Searching crystals of four elements for a target maximum zone-centre phonon frequency without LO shift

Search over 10 crystals of four elements for a maximum zone-centre phonon frequency without LO shift of 709.44 cm⁻¹, within 20.00 cm⁻¹. One SevenNet-l3i5 calculation per candidate, run in SevenNet 0.13.0. Each candidate's volume per atom is already known from earlier calculations, as listed below.

```json
[
  {"candidate": "SrZnAlSi2 (P3m1)", "volume per atom (Å³)": 22.789},
  {"candidate": "ZrGe2SnO6 (Amm2)", "volume per atom (Å³)": 14.358},
  {"candidate": "La2TiZnO6 (Fm-3m)", "volume per atom (Å³)": 12.443},
  {"candidate": "Zr3Al3Ag2Pd (P-62m)", "volume per atom (Å³)": 18.589},
  {"candidate": "Sr2HfTiO6 (P4mm)", "volume per atom (Å³)": 13.383},
  {"candidate": "Sc2NiGeN4 (P-6m2)", "volume per atom (Å³)": 12.039},
  {"candidate": "ZrAgSiAs (P4/nmm)", "volume per atom (Å³)": 17.991},
  {"candidate": "CoCuAgIr (P3m1)", "volume per atom (Å³)": 13.962},
  {"candidate": "Sr2ScTaO6 (R-3)", "volume per atom (Å³)": 13.484},
  {"candidate": "Mn6GaAuC2 (P4/mmm)", "volume per atom (Å³)": 11.966}
]
```

For crystals of four elements, earlier results link volume per atom and maximum zone-centre phonon frequency without LO shift: where the volume per atom is larger, the maximum zone-centre phonon frequency without LO shift is mostly lower. This sets the order of the search.

ZrAgSiAs is calculated first and gives 312.97 cm⁻¹. Too low. Sc2NiGeN4, whose volume per atom is 12.039 Å³, is smaller in volume per atom and gives 576.01 cm⁻¹. Too low, so a crystal with a smaller volume per atom is next: Mn6GaAuC2 (volume per atom 11.966 Å³). It gives 806.26 cm⁻¹. Outcome of the search: no match. By the guiding rule and the data, the wanted volume per atom lies between 11.966 Å³ and 12.039 Å³, and no untried candidate has a value between these two. Runs made: three runs. Closest value: 806.26 cm⁻¹, for Mn6GaAuC2.